## Selection of a crystal by mean nearest-neighbour distance from crystals that contain gallium

To find which of 14 crystals that contain gallium reaches a mean nearest-neighbour distance of 2.6030 Å to within 0.0300 Å, candidates were calculated in turn using PW91 as implemented in VASP 6.6.1.

For all candidates, the mean atomic mass is known beforehand, as shown below.

| candidate | mean atomic mass (u) |
|---|---|
| LiGa2Ir (Heusler) | 85 |
| AlGaIn2Se6 (P-6m2) | 80 |
| Ga3InO6 (R3) | 42 |
| AlGaS3 (R3c) | 39 |
| GaInAs2 (P3m1) | 84 |
| Nb3Ga (Pm-3n) | 87 |
| NaLiGa2S4 (I-4) | 37 |
| GaInP2 (P4/mmm) | 62 |
| GaInCdO4 (Imma) | 52 |
| GaAuSe2 (P3m1) | 106 |
| GaN (wurtzite) | 42 |
| AlGa3SbAs2P (Pm) | 67 |
| GaAs (zinc blende) | 72 |
| ScAl2GaN4 (P-42m) | 28 |

For crystals that contain gallium, earlier calculations indicate that the mean nearest-neighbour distance is mostly larger where the mean atomic mass is higher. The search made use of this.

Starting with Nb3Ga, the calculation gives a mean nearest-neighbour distance of 2.6667 Å. This is too high, so a crystal with a lower mean atomic mass is taken next: AlGaIn2Se6, with a mean atomic mass of 80 u. It gives 2.6051 Å. This crystal is therefore the one that was sought, and the search ended there.